## Finding the biaxial strain in the (0001) plane that gives WTeSe (P-3m1) a chosen density

At which biaxial strain in the (0001) plane does the density of WTeSe (P-3m1) come to 9.26 g/cm³, within 0.02 g/cm³? Calculations with rev-vdW-DF2 in VASP answer this. Runs are available only at the following settings: -1, 0, +1 and +2 %.

A first run at -1 % yields 9.56 g/cm³. The value so far is too high. Since stretching a crystal usually lowers its density, the next setting to try is 0 %, and it gives 9.41 g/cm³. A linear estimate based on the last two runs suggests +1.0 %. Since +1 % is the nearest setting available, that is where the next run goes. It gives 9.27 g/cm³. That is within the tolerance, so the search ends here.

All runs from this section are collected below, in the order in which they were made.

```
strain (%)  density (g/cm³)
-1                     9.56
0                      9.41
1                      9.27
```